Search of crystals that contain hafnium for a specified value of mean nearest-neighbour distance

This section describes a search among 11 crystals that contain hafnium for one whose mean nearest-neighbour distance equals 2.17 Å, within 0.01 Å. Each candidate is calculated individually with PBEsol in the unnamed code.

The known values of mean atomic mass for the candidates are given below.

| candidate | mean atomic mass (u) |
|---|---|
| Hf2WCN2 (P3m1) | 96.81 |
| HfAl2W3C2 (P3m1) | 101.00 |
| Mg2HfGeO6 (R3) | 39.57 |
| ZrHf2TiN2 (Amm2) | 87.35 |
| Zr2HfNbN4 (P-6m2) | 63.73 |
| Zr2Hf2TaNbN6 (Amm2) | 74.78 |
| Hf2SiC (Pmc2_1) | 99.27 |
| HfTiN2 (R-3m) | 63.59 |
| ZrHfSiGe (P4/mmm) | 92.61 |
| Ba2HfTiO6 (P4/mmm) | 59.70 |
| ZrHf2TiO8 (Pmm2) | 52.01 |

Previous calculations on crystals that contain hafnium show a tendency for the mean nearest-neighbour distance to be larger when the mean atomic mass is higher. This tendency informs the choice of the next candidate. Zr2Hf2TaNbN6 is taken as the first candidate. The calculated mean nearest-neighbour distance is 2.21 Å. This is too high, so a crystal with a lower mean atomic mass is chosen next: Zr2HfNbN4, with a mean atomic mass of 63.73 u. It gives 2.23 Å. The outcome for Zr2HfNbN4 runs against the rule of thumb, as it moves away from the target. The mean atomic mass is therefore not a complete guide, and further candidates are considered. Since the result exceeds the target, the next candidate should have a lower mean atomic mass. Ba2HfTiO6, at 59.70 u, is selected and yields 2.17 Å. The value agrees with the target of 2.17 Å within the tolerance, so this crystal is the one being looked for.